The task: find, among 15 crystals of four elements, a crystal whose band gap is 1.298 eV within 0.100 eV. We run PBEsol+U in VASP, one candidate at a time. Listed below is the known mean atomic mass for each of the candidates.

```
candidate            mean atomic mass (u)
ZnCd2Br4F2 (P4/mmm)                    72
MgZnIr4O8 (F-43m)                      70
BaHfAl2O6 (R32)                        47
TiSnPb2O6 (I4mm)                       68
NaTi2BiO6 (R3)                         42
Zn2SiSnO6 (R3)                         37
CaTiSb2S6 (R3)                         52
Ba2ZnTeO6 (Fm-3m)                      56
ScZnGaO4 (R3m)                         35
AlCd2AgO4 (I-42m)                      53
AlInCu2O4 (C2/m)                       42
Ba3ZnP2O (P4/mmm)                      79
LuZn3As2P (P-6m2)                      79
KLaTi2O6 (Amm2)                        37
ZnAlSeN (R3m)                          46
```

In earlier results for crystals of four elements, the band gap was mostly smaller where the mean atomic mass was higher. This tells us which candidate to try next.

For KLaTi2O6, the first candidate, the band gap is 2.163 eV. Above the target, so a higher mean atomic mass is next: BaHfAl2O6 with 47 u. Result: 3.195 eV. BaHfAl2O6 broke the pattern and moved away from the target. Mean atomic mass is only a guide, and we continue the search. Since that is too high, we choose ZnCd2Br4F2, with a higher mean atomic mass of 72 u, and obtain 1.258 eV. The search stops with this crystal, since it is the one we were looking for.